Target: a mean nearest-neighbour distance of 1.966 Å (tolerance 0.004 Å) for Li8HfO6 (R-3), adjusted through the share of Li replaced by Na. Method: SevenNet-0, SevenNet. Calculations are available only at 0, 12.5, 62.5, 75 and 100 %.

A first run was made at 62.5 %. It gives 2.099 Å.

Too high. With only one run, the direction is unknown, so 75 % was tried next. The result is 2.118 Å.

Moving in the opposite direction, to 0 %, gives 1.958 Å.

The runs at 0 % and 62.5 % lie on either side of the target. The intermediate setting 12.5 % gives 1.968 Å.

This meets the target within the tolerance, so the search terminates.